For Sc2Ge2Te5 (P-3m1), we ask which biaxial strain in the (0001) plane gives an effective electron mass of 0.667 mₑ, with a tolerance of 0.009 mₑ, and answer it with LDA runs in Quantum ESPRESSO 7.5. We used structures previously relaxed at the rVV10 level. Runs can be performed at -3, -2, -1 and 0 %, but not at any intermediate setting.

The first calculation, at 0 %, yields 0.482 mₑ.

A value that is too low at an end setting leaves only one direction open. Moving that way, we try -1 % next and find 0.523 mₑ.

Not far enough yet. Continuing to -2 % gives 0.584 mₑ.

The last two runs suggest, on a straight line, a setting of about -3.4 %. We use -3 % and get 0.661 mₑ.

That result meets the target of 0.667 mₑ within the tolerance, and we stop after four runs.